The question addressed by these vdW-DF-cx calculations in SIESTA is at which biaxial strain in the (10-10) plane the volume per atom of RbGeI3 (R3m) equals 41.9 Å³, within a tolerance of 0.1 Å³. Only the settings -3, -1.5, 0, +1.5 and +3 % were available for the runs.

The search begins at −3 %, with a result of 39.9 Å³. At this point the result is too low. It is known that stretching a crystal usually gives it more volume. This points the search toward −1.5 %, where the value is 40.3 Å³. A linear estimate from the last two results places the target near +4.5 %, so the next run is at +3 %, the closest available setting. It yields 42.8 Å³. From the last two runs, a linear estimate puts the target at about +1.4 %. The closest setting available is +1.5 %, and there the result is 41.9 Å³. The value is close enough to the target, and the search ends after four runs.